We want to find the strain along [0001] under uniaxial stress at which the uniaxial stress of FeSbO3 (R3m) comes to 1.1 GPa, to within 0.1 GPa, using PBE calculations in VASP. We can run the calculation at -1.5, -0.75, +0.75 and +1.5 %, but not at settings between these values.

The first run, at +0.75 %, gives 0.7 GPa.

Our current value was too low. Physics helps here: more stretching needs more tensile stress. That fixes the side of the next setting, +1.5 %, and the run there gave 1.4 GPa.

No available setting meets the tolerance. The neighbours +0.75 % and +1.5 % bracket the target of 1.1 GPa, yet both miss it. Of the two, +1.5 % comes closest with 1.4 GPa, and interpolating linearly between them puts the target near +1.18 %.